A screen of crystals of two elements by band gap

This brief searches 10 crystals of two elements for one whose band gap is 9.8 eV, to within 0.1 eV. Each candidate is calculated in turn with PBE0, using VASP 6.6.1. All geometries had been relaxed with PBE prior to the calculations reported here. Each candidate is listed here with its mean atomic mass, which needs no new calculation.

| candidate | mean atomic mass (u) |
|---|---|
| BeTe (wurtzite) | 68.31 |
| AlSb (wurtzite) | 74.37 |
| MgF2 (Pa-3) | 20.77 |
| ZnSe (zinc blende) | 72.18 |
| TiO2 (P4_2/mnm) | 26.62 |
| MgTe (zinc blende) | 75.95 |
| TiO2 (P4_2/nmc) | 26.62 |
| Ge3N4 (P6_3/m) | 39.13 |
| SnO2 (P6_222) | 50.24 |
| ScN (rock salt) | 29.48 |

Among crystals of two elements, a higher mean atomic mass mostly goes with a smaller band gap, according to earlier results. The search uses this to choose the next candidate.

The search begins with ScN. Its band gap is 1.6 eV. Since the value is too low, we turn to TiO2 (P4_2/mnm), with a lower mean atomic mass of 26.62 u. The result is 4.1 eV. This is too low, so a crystal with a lower mean atomic mass is tried next: MgF2, whose mean atomic mass is 20.77 u. It gives 9.8 eV. This crystal meets the target within the tolerance, which ends the search after three runs.